Which of 11 aluminium-doped crystals has a substitution energy of 0.45 eV, within 0.05 eV? The substitution energy is calculated with LDA in CP2K for one candidate at a time.

The table below lists the change in volume per atom of every candidate, taken from earlier calculations.

| candidate | crystal structure | defect | change in volume (%) |
|---|---|---|---|
| Si | R-3 | Al-doped, cell of 32 atoms | 0.338 |
| In2SbAs | P-4m2 | Al-doped, cell of 32 atoms | -1.211 |
| ZnSiAsP | Cc | Al-doped, cell of 32 atoms | 0.675 |
| Ge2As2Te5 | P-3m1 | Al-doped, cell of 36 atoms | -1.399 |
| Si3Ge | P2/m | Al-doped, cell of 32 atoms | 0.787 |
| SnS2 | CdI2 type | Al-doped, −1.2% biaxial strain in the (0001) plane, cell of 27 atoms | -3.660 |
| SiPbC2 | P3m1 | Al-doped, cell of 48 atoms | 0.229 |
| CdZnS2 | P-4m2 | Al-doped, cell of 32 atoms | -0.220 |
| SiGe3Sn2 | P3m1 | Al-doped, cell of 24 atoms | -1.616 |
| Ge3TeSeS | P3m1 | Al-doped, cell of 24 atoms | -1.323 |
| ZrNiSn | I-4m2 | Al-doped, −1% biaxial strain in the (001) plane, cell of 24 atoms | -0.459 |

The choice of candidates is guided by earlier results for aluminium-doped crystals, in which a larger change in volume per atom mostly coincides with a higher substitution energy.

First, Al-doped Si3Ge is calculated, giving a substitution energy of 0.76 eV. This result is too high, so the next candidate has a smaller change in volume per atom: Al-doped SiPbC2, with 0.229 %. It gives 0.42 eV. This crystal fulfils the condition, which concludes the search.